This experiment searches 11 films that contain calcium for an electron affinity of 3.897 eV, with a tolerance of 0.100 eV. The electron affinity of each candidate is obtained separately with r2SCAN+rVV10 in the unnamed plane-wave code.

The mean nearest-neighbour distance of each candidate is known from earlier calculations and is listed below.

\begin{tabular}{lrrr}
\hline
candidate & crystal structure & film & mean nearest-neighbour distance (Å) \\
\hline
Ca2PbO4(010) & Pbam & 19.8 Å & 2.20 \\
Ca4As2O(100) & I4/mmm & 4.5 Å & 2.56 \\
Ca4P2O(100) & I4/mmm & 11.3 Å & 2.50 \\
Ca2PtO4(100) & Pbam & 8.6 Å & 2.08 \\
CaSnO3(11-20) & R-3 & 8.3 Å & 2.07 \\
CaClF(11-20) & P6\_3/mmc & 7.9 Å & 2.41 \\
CaF2(110) & fluorite & 20.7 Å & 2.32 \\
Ca2SnO4(100) & Pbam & 11.5 Å & 2.12 \\
SrCaCu2P2(11-20) & P-3m1 & 4.0 Å & 2.42 \\
Sr2Ca2BiSbO(100) & I4mm & 9.5 Å & 2.72 \\
BaSrCa2Sb2O(100) & I4mm & 4.8 Å & 2.71 \\
\hline
\end{tabular}

Among films that contain calcium, earlier calculations indicate that a larger mean nearest-neighbour distance usually goes with a smaller electron affinity, and the search is guided accordingly.

The first candidate is Ca2SnO4(100), and its electron affinity comes out at 3.701 eV. The result falls short of the target. The next candidate therefore has a smaller mean nearest-neighbour distance: Ca2PtO4(100) (2.08 Å), which gives 3.850 eV. This crystal is therefore the one sought, and no further candidates are examined.